The aim is to determine the pressure at which the mean nearest-neighbour distance of RuC3Br2O3 (C2/m) reaches 1.5238 Å to within 0.0010 Å. The question is addressed through calculations with HSE06+D3 in VASP. Runs were possible at 0, 2, 4 and 8 GPa only, and the discussion below is confined to these settings.

At 0 GPa, the initial calculation yields a value of 1.5366 Å. At 4 GPa, the calculation gives 1.5276 Å. This setting was selected because the preceding value was too high and because pressure usually brings the atoms closer together. Although the change went the right way, it fell short of the target, so the setting is advanced to 8 GPa. The result there is 1.5204 Å. No available setting reproduces the target of 1.5238 Å within the tolerance. The target lies between the results for the neighbouring settings 4 GPa and 8 GPa, yet neither is sufficiently close. The nearer of the two is 8 GPa, with 1.5204 Å, and a linear interpolation between the two results reaches the target at approximately 6.1 GPa.